The aim is a strain normal to the plane of -0.58 % for Ca2MgP2H4O10 (P-1), within 0.10 %, by changing the biaxial strain in the (001) plane. Each setting was calculated with PBEsol, using VASP. Keep in mind that we can only run the calculations at -2, -1, +1 and +2 %, so the answer has to be one of those settings.

I started at -1 %, which gives 0.66 %. The current result is too high, and a crystal that is stretched in a plane usually gets thinner across it. Putting those two together, the next setting to try was +2 %. It gave -1.22 %. Drawing a straight line through the last two results puts the target at roughly +1.0 %. The closest setting I could use is +1 %, and it gives -0.61 %. This result is within the tolerance, which ends the search.

Here are the same runs again as a table, in the order they were done.

```
strain (%),normal strain (%)
-1,0.66
2,-1.22
1,-0.61
```